Volume per atom across crystals that contain magnesium: looking for a match to the target

The goal here is to find, among 12 crystals that contain magnesium, one with a volume per atom of 9.8 Å³, within 0.6 Å³. Candidates were calculated one after another with PBEsol in VASP.

The mean atomic mass of every candidate is already known and is listed below.

```
candidate           mean atomic mass (u)
Mg3SnO (Pm-3m)                      41.5
Mg9Bi2Sb4 (C2/m)                    74.9
GdMg (CsCl type)                    90.8
MgSe (zinc blende)                  51.6
La2MgAl3 (R-3m)                     63.8
MgS (CsCl type)                     28.2
MgSe (wurtzite)                     51.6
MgAu2Se2 (I4/mmm)                  115.2
Sr3Mg (Cu3Au type)                  71.8
Mg3Cd5O8 (R-3m)                     47.7
MgO (P-1)                           20.2
MgGaF5 (Immm)                       27.0
```

Among crystals that contain magnesium, a higher mean atomic mass has mostly gone with a larger volume per atom in earlier results, and the search uses this.

1. Starting with MgGaF5, the calculated volume per atom is 12.5 Å³.
2. Above the target, so the search turns to a lower mean atomic mass. For MgO, with a mean atomic mass of 20.2 u, the result is 9.4 Å³.

This crystal meets the target of 9.8 Å³ and is the one we wanted. The search took two runs.